**A crystal with the target electron affinity among single layers**

Among 13 single layers, I searched for one with an electron affinity of 3.97 eV, to within 0.10 eV, calculating candidates one by one with HSEsol in VASP 6.6.1. Before these calculations I relaxed the structures with PBE. From earlier calculations I already have the band gap for every candidate, listed below.

| candidate | band gap (eV) |
|---|---|
| Ge4Te3Se | 1.3 |
| Bi2Se3 | 1.4 |
| Sc2Se2S | 2.1 |
| V2Sn3O8 | 3.2 |
| AlN | 4.0 |
| Sc3SbTe6 | 1.1 |
| ZrHfSn4S12 | 1.8 |
| Bi2Sb2Te3SeS2 | 0.9 |
| PbI2 | 3.2 |
| WMo2S6 | 2.1 |
| BiSbI6 | 2.9 |
| BSb | 0.6 |
| PbO | 3.4 |

Among single layers, a larger band gap has mostly gone with a smaller electron affinity in earlier results, so I let that guide which candidate to try.

For WMo2S6, the first candidate, I get 4.24 eV. To bring the value down I go to a larger band gap: BiSbI6 at 2.9 eV gives 4.04 eV. This is the crystal I was looking for.